For LaScO3 (P3m1), we seek the pressure giving a density of 5.737 g/cm³, with a tolerance of 0.030 g/cm³, from r2SCAN calculations carried out in VASP 6.6.1. Calculations are available only at 0, 4, 8 and 16 GPa.

The calculation at 0 GPa, the starting point, gives 5.545 g/cm³.
It is known that pressure raises the density. As the result was too low, the search moved to 4 GPa and obtained 5.718 g/cm³.
This result lies within the tolerance, which ends the search after two runs.